# Workflow record: density of states near the Fermi level of Ti2VCu3 (P3m1) controlled by pressure

Runs with AM05 in SIESTA were made to find the pressure at which Ti2VCu3 (P3m1) had a density of states near the Fermi level of 0.940 states/eV per atom, within 0.004 states/eV per atom. The set of settings at which runs could be made was restricted to 0, 2, 4, 6 and 8 GPa.

The search began at 2 GPa, which gave 0.919 states/eV per atom. The value was below the target. Since one run gave no direction, a second run followed at 0 GPa, giving 0.941 states/eV per atom. The tolerance was met at this point, and the search ended.